Which of the crystals of space group P3m1 that contain sulfur has the required density?

Among 13 crystals of space group P3m1 that contain sulfur, which one has a density equal to 5.14 g/cm³, to within 0.10 g/cm³? We answer this by calculating the density of candidates in turn, using r2SCAN+D3(BJ) in VASP.

Each candidate's mean atomic mass is available in advance, and the values are set out below.

| candidate | mean atomic mass (u) |
|---|---|
| WMo2Te2Se2S2 | 95 |
| ZrHf2SeS5 | 76 |
| VSnSe2S2 | 65 |
| Hf2Sn2SeS7 | 75 |
| Zr2Sn2SeS7 | 60 |
| TaNbSe2S2 | 83 |
| WMoSe2S2 | 84 |
| GeSnS4 | 53 |
| HfSnS4 | 71 |
| Ge4TeSe4S3 | 69 |
| HfWTeS3 | 98 |
| Zr2Hf3Te5S5 | 101 |
| HfPtS4 | 84 |

Among crystals of space group P3m1 that contain sulfur, a higher mean atomic mass has mostly gone with a higher density in earlier results, and this guides which candidate to try.

The first candidate is GeSnS4, whose density comes out at 4.15 g/cm³. That is too low, so we turn to a crystal with a higher mean atomic mass: VSnSe2S2, whose mean atomic mass is 65 u. It gives 4.93 g/cm³. A linear estimate from the last two results points to a mean atomic mass of roughly 68 u. Among those not yet tried, Ge4TeSe4S3 lies nearest with 69 u, and we obtain 5.17 g/cm³. This crystal is therefore the one we wanted, found after three runs.